Which of 11 crystals of space group Cm has a shear modulus of 14.15 GPa, within 1.00 GPa? To answer this, the shear modulus was calculated for one candidate at a time with MACE-MPA-0+D3(BJ) in MACE 0.3.16.

The volume per atom of each candidate, known from earlier calculations, is listed in the following table.

| candidate | volume per atom (Å³) |
|---|---|
| Bi2Sb2Te4SeS | 30.2 |
| AlGa3In2Sb6 | 30.5 |
| AlGa2InS6 | 20.1 |
| Sc2SiSnO7 | 13.0 |
| MgCd2HgS4 | 24.7 |
| Cd6Te5Se | 34.0 |
| AlGa3O6 | 10.3 |
| Al2GaAs2P | 21.9 |
| Mo3Te2Se3S | 21.5 |
| Hf3Se2S4 | 22.3 |
| Ga4TeSe3 | 25.7 |

Since, for crystals of space group Cm, a larger volume per atom has mostly been found together with a lower shear modulus, this trend served as a guide for the choice. The first candidate is Mo3Te2Se3S, with a calculated shear modulus of 22.59 GPa. Too high. A crystal with a larger volume per atom is chosen, MgCd2HgS4 (24.7 Å³), and gives 13.89 GPa. Hence this crystal is the one being looked for, and no further candidates need to be examined.